# A search among films that contain nickel for a chosen density of states near the Fermi level

Among 11 films that contain nickel, I looked for one with a density of states near the Fermi level of 0.349 states/eV per atom, within 0.030 states/eV per atom, calculating the density of states near the Fermi level with PBEsol in the unnamed code for one candidate at a time.

As a starting point, here are the mean nearest-neighbour distances of the candidates from earlier calculations.

```
candidate              crystal structure                     film  mean nearest-neighbour distance (Å)
NiSi2(311)                      fluorite                    4.9 Å                                 2.28
NiPdGe2(010)                      P2_1/m                    3.5 Å                                 2.40
Al5Co2NiIr2(110)                    P2/m                   10.6 Å                                 2.43
NiCuAgSn(010)                     P2_1/m                    4.3 Å                                 2.55
Fe3Ni2Pt(100)                       Pmma                    5.5 Å                                 2.46
Al13Co6Ni3Ag2Ir6(110)                  –   8 Å, Ag at the surface                                 2.45
Ni9Si16Sn2(311)                        –  15 Å, Sn at the surface                                 2.29
Al13Co6Ni3Pt2Ir6(110)                  –   8 Å, Pt at the surface                                 2.44
Ni9Si16Ge2(311)                        –  15 Å, Ge at the surface                                 2.29
ZnBe6Ni(11-20)                      R-3m                    3.7 Å                                 2.17
Ni3Sn(10-10)                    P6_3/mmc                   13.6 Å                                 2.49
```

The search was guided by a trend seen in earlier results for films that contain nickel, namely that a larger mean nearest-neighbour distance mostly comes with a higher density of states near the Fermi level.

I began with Fe3Ni2Pt(100), whose density of states near the Fermi level came out as 1.028 states/eV per atom.

Since this exceeds the target, I turned to a crystal with a smaller mean nearest-neighbour distance, namely ZnBe6Ni(11-20) (2.17 Å), and obtained 0.348 states/eV per atom.

This crystal is therefore the one sought, found after two runs.